Among 9 crystals of space group P4/mbm, which one has a mean nearest-neighbour distance of 3.284 Å, within 0.020 Å? Calculations with PBE in Quantum ESPRESSO check one candidate at a time. For every candidate, the mean atomic mass is already available:

```
candidate  mean atomic mass (u)
SrSnO3                     50.9
Sr2Pb3                    159.4
LiSc2Ga2                   47.3
RbTlF4                     61.0
Cs3TiF7                    52.7
Rb3TiF7                    39.8
Cs3NiF5                    61.4
K3TiF7                     27.1
RbScF4                     34.4
```

Earlier results for crystals of space group P4/mbm help here. In these, the mean nearest-neighbour distance is mostly larger when the mean atomic mass is higher.

We begin with K3TiF7 and get 2.207 Å. Below the target. The next candidate, Sr2Pb3, has a higher mean atomic mass of 159.4 u. It gives 3.277 Å. So this is the crystal we wanted. It meets 3.284 Å.